This search goes through 11 crystals that contain boron looking for a band gap of 2.24 eV (tolerance 0.20 eV). Each candidate is calculated on its own, using revTPSS in VASP. The structures used here were relaxed with PBE first. The mean atomic mass of each candidate is already known:

```json
[
  {"candidate": "Fe3CoB4", "structure": "Pm", "mean atomic mass (u)": 34},
  {"candidate": "AlGa2B3N6", "structure": "P3m1", "mean atomic mass (u)": 24},
  {"candidate": "B3P2N", "structure": "P3m1", "mean atomic mass (u)": 18},
  {"candidate": "ZrB2", "structure": "P6/mmm", "mean atomic mass (u)": 38},
  {"candidate": "BN", "structure": "wurtzite", "mean atomic mass (u)": 12},
  {"candidate": "B3Sb2N", "structure": "P3m1", "mean atomic mass (u)": 48},
  {"candidate": "YAlBN3", "structure": "P3m1", "mean atomic mass (u)": 28},
  {"candidate": "Sc3InBN5", "structure": "R3m", "mean atomic mass (u)": 33},
  {"candidate": "InAgB4C4", "structure": "P2/m", "mean atomic mass (u)": 31},
  {"candidate": "ZrCdB2O6", "structure": "R-3", "mean atomic mass (u)": 32},
  {"candidate": "AlGaBN3", "structure": "P3m1", "mean atomic mass (u)": 25}
]
```

Earlier work on crystals that contain boron suggests a rule of thumb: where the mean atomic mass is higher, the band gap is mostly smaller. We follow it here. The first run is ZrCdB2O6, giving 3.84 eV. Since the value exceeds the target, the next candidate is ZrB2, whose mean atomic mass is higher at 38 u. Its result is 0.00 eV. From a straight line through the last two results, we'd want a mean atomic mass near 34 u. Fe3CoB4 comes nearest (34 u) and gives 0.00 eV. Too low, so we chose Sc3InBN5, with a lower mean atomic mass of 33 u. It gives 0.78 eV. Search closed after four runs without a hit. Going by the results so far and the rule we used to steer the search, the crystal we want should have a mean atomic mass between 32 u and 33 u, but none of the remaining candidates falls in that window. The closest was Sc3InBN5, at 0.78 eV.